This search looks among 10 crystals of two elements for one whose mean nearest-neighbour distance is 2.49 Å within 0.04 Å, calculating candidates one by one with PBEsol in GPAW 26.7.0. The following table collects the mean atomic mass, which is known in advance for all candidates.

| candidate | structure | mean atomic mass (u) |
|---|---|---|
| WN | Cm | 98.9 |
| In2Pb | antifluorite | 145.6 |
| Si5Sn | P2_1/m | 43.2 |
| GaNi2 | P6_3/mmc | 62.4 |
| AlP | P6_3/mmc | 29.0 |
| TiO2 | C2 | 26.6 |
| Si2C | Cm | 22.7 |
| Pd3Pb | Cu3Au type | 131.6 |
| PtIr3 | Imm2 | 192.9 |
| Mg3As2 | Pn-3m | 44.6 |

The choice of candidates was guided by earlier results for crystals of two elements, in which a higher mean atomic mass mostly came with a larger mean nearest-neighbour distance.

1. The first calculation, for AlP, yields 2.35 Å.
2. To raise the result, we choose a crystal with a higher mean atomic mass, Mg3As2 at 44.6 u, which gives 2.67 Å.
3. A linear estimate from the last two results places the target near a mean atomic mass of 35.8 u, so we take Si5Sn, the closest remaining candidate at 43.2 u, which yields 2.38 Å.

The guiding rule, applied to the results gathered so far, narrows the mean atomic mass of the wanted crystal to the range from 43.2 u to 44.6 u. None of the candidates left to try falls within it, so the screening stops short of its aim, the nearest value being the 2.38 Å found for Si5Sn.